The target is a density of 6.2 g/cm³, within 0.2 g/cm³. The candidates are 12 crystals of space group P6/mmm that contain tellurium. One candidate at a time is calculated with PBE in the unnamed code. The following table lists each candidate with its mean atomic mass.

<table>
<tr><th>candidate</th><th>mean atomic mass (u)</th></tr>
<tr><td>SbTe2O3</td><td>70.83</td></tr>
<tr><td>RbGa3Te2</td><td>91.64</td></tr>
<tr><td>CdTeSe4</td><td>92.65</td></tr>
<tr><td>YHgTe2</td><td>136.17</td></tr>
<tr><td>Mo2Te</td><td>106.50</td></tr>
<tr><td>TiTe3</td><td>107.67</td></tr>
<tr><td>Hf4Te</td><td>168.31</td></tr>
<tr><td>WTe</td><td>155.72</td></tr>
<tr><td>Si2BiTe2</td><td>104.07</td></tr>
<tr><td>Be4Te</td><td>32.73</td></tr>
<tr><td>Mg3TeSe2</td><td>59.74</td></tr>
<tr><td>Na2Sr2Te3</td><td>86.29</td></tr>
</table>

This search draws on earlier results for crystals of space group P6/mmm that contain tellurium. In those, the density was mostly higher when the mean atomic mass was higher. The next candidate is chosen accordingly. The search starts with WTe. The result is 12.1 g/cm³. The value is too high. The search moves to a lower mean atomic mass. For SbTe2O3, with 70.83 u, the result is 6.2 g/cm³. This crystal meets the target of 6.2 g/cm³. The search ends here.